Here the question is which crystal among 12 crystals of three elements reaches a Young's modulus of 180.2 GPa, within 6.0 GPa. We calculate the Young's modulus candidate by candidate with CHGNet 0.3.0 in the chgnet package.

The table below lists the volume per atom of every candidate, taken from earlier calculations.

```
candidate         structure  volume per atom (Å³)
ZnAl2O4              spinel                   9.8
CsMnF3     cubic perovskite                  16.8
Ga2SbAs               P-4m2                  26.7
GaAlP2                P-4m2                  20.9
MnCO3                  R-3c                  10.9
Mg2Cd3Se5             I-4m2                  29.0
SiGe3C4               P-43m                  11.7
Mn3SO6                  R-3                  11.0
LaRh3B                Pm-3m                  15.8
Hf4CN3                Pm-3m                  11.9
VWO5                 Pmn2_1                  13.4
BaMoO3     cubic perovskite                  14.3
```

Among crystals of three elements, earlier results show that the Young's modulus is mostly lower when the volume per atom is larger, which gives us a sensible order in which to test the candidates.

We start with SiGe3C4, whose Young's modulus comes out as 102.7 GPa. Since we are below the target, the next candidate should have a smaller volume per atom. We choose ZnAl2O4, whose volume per atom is 9.8 Å³, and get 183.1 GPa. The search among the crystals is complete, since this one meets the target of 180.2 GPa.